The in-plane stress of HfTiO4 (Cmmm) as a function of biaxial strain in the (001) plane

At which biaxial strain in the (001) plane does the in-plane stress of HfTiO4 (Cmmm) reach -5.6 GPa, within 0.5 GPa? I answer this question with calculations using SevenNet-l3i5 in SevenNet. Calculations are available only at the following settings: -1.6, -0.8, +0.8 and +1.6 %.

At +0.8 %, the starting point, the result is 2.6 GPa. The search has so far produced a value that is too high. As more stretching needs more tensile stress, the setting to try next is -0.8 %. Its result is -2.8 GPa. From the last two runs, a linear estimate puts the target at roughly -1.63 %. At -1.6 %, the nearest available setting, the result is -5.6 GPa. This meets the target of -5.6 GPa within the tolerance, which concludes the search.